Using HSE06@PBE in GPAW, we look for the biaxial strain in the (0001) plane at which AlIn3O6 (R3) has a minimum direct gap of 3.467 eV, give or take 0.010 eV. We took structures that had already been relaxed with LDA. Calculations are only available at the following settings: -1.6, -0.8, 0, +0.8 and +1.6 %.

We start at 0 %, which gives 3.631 eV. We are above the target but do not yet know which way to go, so we also run at −0.8 %. That gives 3.696 eV.

Following a straight line through the last two runs, the target falls at about +2.02 %. So the next run is at +1.6 %, the nearest available setting, giving 3.466 eV. That is within the tolerance, so the search stops here.